The question here is at which strain along [11-20] under uniaxial stress the minimum direct gap of Si (P6_3/mmc) reaches 1.216 eV, within 0.010 eV, and we answer it with r2SCAN calculations in GPAW. Keep in mind, though, that runs are possible at 0, +0.5, +1 and +1.5 % and nowhere in between.

First we try 0 %. That gives 1.355 eV.

The first run lay at the limit of the available settings, and its value is too high. Of the settings left, +1 % is taken next. The result is 1.222 eV.

That is within the tolerance of the target, so the search stops here.